Choosing the biaxial strain in the (0001) plane to tune the band gap of Mg2PCl (R3m)

We searched for the biaxial strain in the (0001) plane that brings the band gap of Mg2PCl (R3m) to 0.267 eV within 0.006 eV, using PBE in GPAW. Runs are available only at -2.4, -1.2, 0, +1.2 and +2.4 %.

The first run, at −1.2 %, gives 0.254 eV. Since the value is too low and one run leaves the direction open, we test −2.4 % and get 0.206 eV. Wrong direction, so we switch to 0 % on the other side and obtain 0.286 eV. No available setting reaches 0.267 eV within tolerance. It lies between the results for the neighbours −1.2 % and 0 %, of which −1.2 % is closer, with 0.254 eV. A straight line between them gives about −0.7 %.